Finding a target Fermi velocity among crystals of space group P6/mmm

In this exercise I search 10 crystals of space group P6/mmm for a Fermi velocity of 6.047 ×10⁵ m/s, within 0.100 ×10⁵ m/s, calculating one candidate at a time with PBE+rVV10L in VASP. Earlier calculations give the volume per atom for each candidate, as listed here.

| candidate | volume per atom (Å³) |
|---|---|
| LuB2 | 11.1 |
| Ti | 16.9 |
| TaB2 | 9.2 |
| YGa2 | 20.8 |
| MoB2 | 8.8 |
| NbB2 | 9.2 |
| NbSi2 | 14.9 |
| SrGa2 | 25.9 |
| LaGa2 | 23.8 |
| YB2 | 12.0 |

For crystals of space group P6/mmm, a larger volume per atom has mostly gone with a lower Fermi velocity in earlier results, and this guides my choice.

1. For TaB2, the first candidate, I get a Fermi velocity of 8.643 ×10⁵ m/s.
2. The result is above the target. I therefore choose Ti, with a larger volume per atom of 16.9 Å³, and get 2.165 ×10⁵ m/s.
3. The last two results, joined by a straight line, point to a volume per atom of about 12.3 Å³. I pick YB2, the nearest remaining candidate with 12.0 Å³, which gives 6.088 ×10⁵ m/s.

This is the crystal I was after, which ends the search.